## Matching a wanted band gap across crystals of three elements

Which of 12 crystals of three elements has a band gap of 2.638 eV, within 0.200 eV? The band gap is calculated with WC in GPAW, one candidate at a time. The structures used here come from an earlier relaxation with LDA. The following table gives the known mean atomic mass for every candidate.

```
candidate,structure,mean atomic mass (u)
Si3GeO8,C2,23.74
Hg3SiTe,Pmmm,151.49
ZnCd3Se4,P-43m,89.81
AlCu6Ir,R-3m,75.06
ScTaO4,P-4m2,48.32
HfTaN2,P-6m2,96.86
PdSnSb2,R3m,117.16
ZnCd3Te4,P-43m,114.13
Si2CO6,C2,18.24
Li2TeO3,Cc,31.58
Co3Ag3Sn2,R3m,92.23
Li2SeO3,Cc,23.47
```

Earlier results for crystals of three elements show that those with a higher mean atomic mass mostly have a smaller band gap. This guides the choice of the next candidate.

First comes Li2SeO3, whose band gap is 3.626 eV. The result is too high. With a higher mean atomic mass of 48.32 u, ScTaO4 is next and gives 2.502 eV. This crystal is the one sought, and the search ends.